The aim here is to find the share of Ru replaced by Co at which the lattice parameter a of AlRu (CsCl type) reaches 2.892 Å within 0.008 Å, using PBE calculations in the unnamed code. Runs are available at 0, 25, 50, 75 and 100 % and at no other settings, which means the setting in question can only be one of these.

The first run, at 100 %, gives 2.852 Å.

The first run sat at one end of the available settings, and its value came out too low. That left settings on one side only, so the search moved to 75 %, which gave 2.897 Å.

This satisfies the tolerance, and the search is complete.